# Biaxial strain in its plane and the density of states near the Fermi level of VCl3 (single layer)

The task is to find the biaxial strain in its plane that brings the density of states near the Fermi level of VCl3 (single layer) to 0.65 states/eV per atom. A deviation of up to 0.01 states/eV per atom is accepted. We use BLYP in SIESTA 5.4.2. We can compute results at -1.2, 0, +1.2 and +2.4 %, and at no other setting.

At 0 %, the first run yields 0.78 states/eV per atom.

This is too high. One run does not show which way to go. So a second run is made at +1.2 %. It gives 0.71 states/eV per atom.

The last two runs suggest, on a straight line, about +2.2 %. So the next run is at +2.4 %, the nearest setting. It gives 0.65 states/eV per atom.

With 0.65 states/eV per atom at +2.4 %, the target is met. This took three runs.